Calculations with G0W0@PBE (VASP) were used to establish which pressure brings the minimum direct gap of SiO2 (P3_221) to 9.51 eV, with a tolerance of 0.01 eV. Structural relaxation had been carried out separately with LDA, prior to the calculations reported here. Runs are restricted to 0, 1.5, 3 and 4.5 GPa.

At 0 GPa, the initial value is 9.35 eV. The first run was made at one end of the available range, and its result was too low. Only settings on one side of it therefore remain, and the next run uses 1.5 GPa, which gives 9.42 eV. The linear estimate based on the last two runs is about 3.4 GPa. Running at the nearest available setting, 3 GPa, yields 9.47 eV. Joining the last two runs by a straight line gives an estimate of about 4.2 GPa, and the closest setting that can be used, 4.5 GPa, gives 9.51 eV. This lies within the tolerance, so the search ends here.